**Crystals that contain aluminium: looking for a given formation energy**

This search goes through 11 crystals that contain aluminium to find one with a formation energy of −0.84 eV/atom within 0.10 eV/atom. Candidates are calculated one by one using r2SCAN in VASP 6.6.1. We already know the mean atomic mass of all candidates. Here it is:

```
candidate,structure,mean atomic mass (u)
AlN,R3m,20.5
Al4CoPtRh2,P4/mmm,71.0
BaAl2B2O7,R32,27.1
KNaAlGaTe4,I222,83.6
GaAlAs2,R-3m,61.6
AlGa2Sb3,Imm2,88.6
Al2Si2O7,Fd-3m,20.2
AlInCu2S4,P-3m1,49.6
Y6AlGaC2,Fm-3m,65.4
AlGa4InN6,P3,42.1
AlGaIn4Sb6,Pm,107.2
```

For crystals that contain aluminium, earlier results suggest that the mean atomic mass and the formation energy rise together: a higher mean atomic mass mostly means a higher formation energy. The choice of candidate follows this rule.

The first candidate is AlInCu2S4, and its formation energy comes out as −0.66 eV/atom. Since the result is too high, the next candidate should have a lower mean atomic mass. We take AlGa4InN6 (42.1 u) and get −0.74 eV/atom. Its value is close enough to −0.84 eV/atom, which makes it the crystal we wanted. The search took two runs.